Which biaxial strain in the (001) plane brings SnSiO4 (Cmmm) to the set minimum direct gap

For SnSiO4 (Cmmm), the biaxial strain in the (001) plane is varied until the minimum direct gap is 4.75 eV within 0.03 eV. Each run is a G0W0@PBE calculation in VASP. The crystal structures had been relaxed with PBEsol before these calculations. Runs are possible only at -3, -2, -1 and 0 %.

The first run, at 0 %, gives 4.14 eV. First run at an end of the range: too low. Remaining settings all lie on one side, and -2 % is next, with 4.54 eV.

A straight line through the last two runs reaches the target at about -3.0 %. The nearest available setting is -3 %, which gives 4.74 eV. This is within the tolerance, so the search ends.